The target is a maximum atomic spin moment of 0.827 μB, within 0.009 μB, among 9 crystals that contain selenium. The maximum atomic spin moment is obtained for one candidate at a time from PBE+D3(BJ) calculations in VASP. Earlier calculations provide the volume per atom for each candidate, as given in the following table.

```
candidate  structure  volume per atom (Å³)
VMoSe4         P-6m2                  19.5
ZrHf2VSe8      P-3m1                  22.9
VW2MoSe8        P3m1                  19.7
VSnSe2S2        P2/m                  20.9
NbV3Se4S4      P-6m2                  18.4
V4Se7S          P3m1                  18.5
ReMoSe2S2       P3m1                  18.1
NbVSe4         P-6m2                  20.3
VAsTe2Se2       P2/m                  23.5
```

Within crystals that contain selenium, earlier results show a larger maximum atomic spin moment mostly accompanying a larger volume per atom, which guides the selection.

For VMoSe4, the first candidate, the calculated maximum atomic spin moment is 0.841 μB. As the value exceeds the target, the next candidate is chosen with a smaller volume per atom. This is V4Se7S (18.5 Å³), which yields 0.823 μB. The search is complete, since this crystal meets the target, 0.827 μB.